Ta2O5 (Cmmm), lattice parameter a. Want 3.878 Å, within 0.004 Å. Will scan share of O replaced by N. PBE calculations in VASP. The available settings are 0, 5, 10 and 20 %. Nothing in between can be run.

First calculation at 10 % gives 3.907 Å. Over the target. A second setting is needed, 20 %. Result is 3.927 Å. Last step made it worse. Reversed to 5 %. Value: 3.890 Å. From a straight line through the last two results: about 0.1 %. Nearest setting, 0 %, gives 3.871 Å. The search ends here. The results for 0 % and 5 % bracket 3.878 Å, but both miss the tolerance. 0 % comes closest with 3.871 Å. A line through the two results hits 3.878 Å near 1.8 %.